# Finding a crystal with a set elastic constant C11 among crystals that contain lead

Which of 12 crystals that contain lead has an elastic constant C11 of 295.40 GPa, within 9.00 GPa? Candidates are calculated one at a time, using PBEsol in VASP.

Earlier calculations supply the formation energy for each candidate. The table below gives them.

```
candidate     structure  formation energy (eV/atom)
BaSn2PbO6        P4/mmm                       -1.88
CaHf2PbO6        P4/mmm                       -2.99
NaPbO2           P4/mmm                       -1.23
MgPb3S4            R-3m                       -0.74
TiSnPb2O6        P4/mmm                       -1.92
Ba2HfPbO6          I4/m                       -2.67
Ti2SnPbO6          P4mm                       -2.41
Sn2Pb2TeSe2S     P4/mmm                       -0.42
Ba2SnPbO6         Fm-3m                       -2.06
ZrPbN2             R-3m                       -0.73
SiGePb6O2        P4/mmm                       -0.14
GeSn2Pb           P-4m2                        0.14
```

The choice is guided by earlier results for crystals that contain lead. There, a higher formation energy usually means a lower elastic constant C11. The first candidate is BaSn2PbO6. Its elastic constant C11 comes out at 282.32 GPa. The result is too low. Next is TiSnPb2O6, with a lower formation energy (-1.92 eV/atom). It gives 299.91 GPa. This is the crystal sought. The search ends after two runs.